# Adjustment of strain along [010] under uniaxial stress to meet a density specification for W4Se5S3 (Cm)

This memo reports a search for the strain along [010] under uniaxial stress at which W4Se5S3 (Cm) has a density of 8.77 g/cm³, to within 0.02 g/cm³. All runs use PBE+D3(BJ) in VASP 6.6.1. Runs are available only at -3, -1.5, 0, +1.5 and +3 %.

The first run, at -1.5 %, gives 9.04 g/cm³. So far the value is too high, and stretching a crystal usually lowers its density. On that basis 0 % is next. Outcome: 8.95 g/cm³.

A straight line through the last two runs reaches the target at about +3.0 %. The nearest available setting is +3 %, which gives 8.78 g/cm³. This lies within tolerance of the target of 8.77 g/cm³, and the search ends after three runs.